**Finding the biaxial strain in the (001) plane at which Zn3P2 (P4_2/nmc) reaches a target mean nearest-neighbour distance**

We want a mean nearest-neighbour distance of 2.3490 Å for Zn3P2 (P4_2/nmc), within 0.0008 Å. The setting to change is the biaxial strain in the (001) plane. All runs are PBEsol calculations in GPAW. We can only run the calculation at -1, 0, +1 and +2 %. No other settings are available.

We begin with 0 % and obtain 2.3434 Å.

From physics we know that stretching a crystal usually moves its atoms apart. The current value is too low, so we move to +2 %. The result is 2.3540 Å.

By a straight line through the last two runs, the target lies near +1.1 %. The nearest setting is +1 %. It yields 2.3486 Å.

This meets the target. The search is over after three runs.